At which biaxial strain in the (001) plane does the strain normal to the plane of AlFe2B2 (Cmmm) come to −0.568 %, within 0.100 %? I answered this with calculations using PBE in VASP. Only -1.6, -0.8, +0.8 and +1.6 % can be used as settings.

A first run at −0.8 % results in 0.682 %. At this point the result was too high. It is known that a crystal that is stretched in a plane usually gets thinner across it, so the next run used +1.6 % and gave −1.238 %. Drawing a straight line through the two most recent results puts the target at roughly +0.76 %. The nearest setting I can use is +0.8 %. It gives −0.632 %. This is within the tolerance of the target, so I stopped the search here.